Which of 8 films with (10-10) faces has a surface energy of 1.147 J/m², within 0.100 J/m²? The surface energy is calculated with PBEsol in GPAW, one candidate at a time. From earlier calculations, each candidate has a known mean nearest-neighbour distance:

| candidate | crystal structure | film | mean nearest-neighbour distance (Å) |
|---|---|---|---|
| FeCo(10-10) | R-3m | 5.7 Å | 2.3916 |
| Li2Mg3Au(10-10) | P-3m1 | 12.0 Å | 2.7664 |
| YGaPb(10-10) | P-62m | 19.9 Å | 2.8458 |
| Sr(10-10) | hcp | 14.5 Å | 4.1308 |
| ZrHfC2(10-10) | R-3m | 4.7 Å | 2.1526 |
| MoSiC2(10-10) | P6_3mc | 5.4 Å | 1.8600 |
| KAgBr2(10-10) | P-3m1 | 3.7 Å | 2.8563 |
| Ga2InTl3C3(10-10) | P-62m | 5.3 Å | 2.2555 |

Among films with (10-10) faces, earlier results show that a larger mean nearest-neighbour distance mostly goes with a lower surface energy, and the choice follows this.

For Sr(10-10), the first candidate, the surface energy is 0.405 J/m². Too low. Turning to a smaller mean nearest-neighbour distance, the next candidate is KAgBr2(10-10) (2.8563 Å), which gives 0.149 J/m². Contrary to the rule of thumb, KAgBr2(10-10) takes the result away from the target, showing that mean nearest-neighbour distance is not the whole story. Searching continues. Since the result falls short of the target, Ga2InTl3C3(10-10) follows, with a smaller mean nearest-neighbour distance of 2.2555 Å, and yields 1.127 J/m². This crystal is the one sought, matching 1.147 J/m². The search ends after three runs.